# Screening crystals of three elements by minimum direct gap

Target: a minimum direct gap of 1.845 eV, within 0.080 eV. The candidates are 14 crystals of three elements. Their minimum direct gap is calculated one by one with PBEsol+D3 in GPAW. Before these calculations, the structures had been relaxed with r2SCAN+D3(BJ). Each candidate's mean atomic mass is given in the following table.

\begin{tabular}{lrr}
\hline
candidate & structure & mean atomic mass (u) \\
\hline
Cd2I3Cl & R-3m & 107 \\
Al4Se3S & P3m1 & 47 \\
GeSn2Se6 & P-31m & 87 \\
ZnSnO2 & P4mm & 54 \\
SnPbAs2 & R3m & 119 \\
H16C11S2 & P-1 & 7 \\
GaInSe2 & P3m1 & 86 \\
GaInSe2 & R3m & 86 \\
H8SeC9 & P2\_1/c & 11 \\
BiSeBr & Pnma & 123 \\
GeSn2Se6 & C2/m & 87 \\
Zn2PI & P3m1 & 72 \\
Ga2TeSe & P-6m2 & 87 \\
MgSnO2 & P2\_1/m & 44 \\
\hline
\end{tabular}

Earlier results for crystals of three elements show a trend. Those with a higher mean atomic mass mostly have a smaller minimum direct gap. This guides the choice. The rule applies only to crystals of three elements. Al4Se3S is calculated first. Its minimum direct gap is 2.024 eV. The result is above the target. So a crystal with a higher mean atomic mass comes next: ZnSnO2, at 54 u. It yields 1.830 eV. The match is found. The search ends here, after two runs.